The question addressed here is what share of O replaced by S gives BPO4 (I-4) a maximum zone-centre vibration frequency of 907.51 cm⁻¹, within 8.00 cm⁻¹. It is answered by a sequence of PBEsol calculations in VASP 6.6.1. Calculations are available only at the following settings: 0, 25, 50, 75 and 100 %.

At 0 %, the initial calculation yields 1098.38 cm⁻¹. At the extreme setting used first, the value was too high. This leaves only the settings on one side to be tried. The run at 25 % gives 1041.49 cm⁻¹.

From the last two runs, a linear estimate puts the target at about 84 %. Of the settings available, 75 % lies closest, and there the result is 908.88 cm⁻¹. The deviation from the target is within the tolerance, and the search stops here.